Finding a crystal with a given effective electron mass among crystals of two elements

The question was which of 8 crystals of two elements had an effective electron mass of 0.88 mₑ, within 0.02 mₑ. We calculated the effective electron mass one candidate at a time, with PBE+U in SIESTA 5.4.2. The geometries came from an earlier relaxation with PBE. From earlier calculations we already had the minimum direct gap of each candidate, listed below.

| candidate | structure | minimum direct gap (eV) |
|---|---|---|
| SnO2 | C222_1 | 2.2 |
| HfO2 | P4_2/nmc | 4.7 |
| SnO2 | P4_2/nmc | 0.7 |
| TiO2 | C222_1 | 3.7 |
| GeO2 | C222_1 | 3.3 |
| SiO2 | C222_1 | 6.4 |
| ZrO2 | P4_2/nmc | 4.0 |
| TiO2 | P4_2/nmc | 2.8 |

For crystals of two elements, earlier results suggested that when the minimum direct gap was larger, the effective electron mass was mostly larger too. That steered the choice.

Our first calculation was for SnO2 (P4_2/nmc) and gave an effective electron mass of 0.14 mₑ. The value was too low. Next came TiO2 (P4_2/nmc), a crystal with a larger minimum direct gap (2.8 eV), and it gave 0.87 mₑ. That matched 0.88 mₑ, which made this the crystal we had been after.